The question is which pressure gives Ti2AlC (P6_3/mmc) a lattice parameter a of 3.0069 Å, with a tolerance of 0.0040 Å. PET-OMat-S calculations in UPET settle it. The available settings are 0, 3, 6, 9 and 12 GPa. No other setting can be run.

First, 0 GPa: the run gives 3.0673 Å. It is known that pressure usually shortens the lattice parameters. Because the current value is too high, the next run used 6 GPa and obtained 3.0252 Å. A straight line through the last two runs reaches the target at about 8.6 GPa. The nearest available setting, 9 GPa, gives 3.0070 Å. That result is within the tolerance, and the search stops after three runs.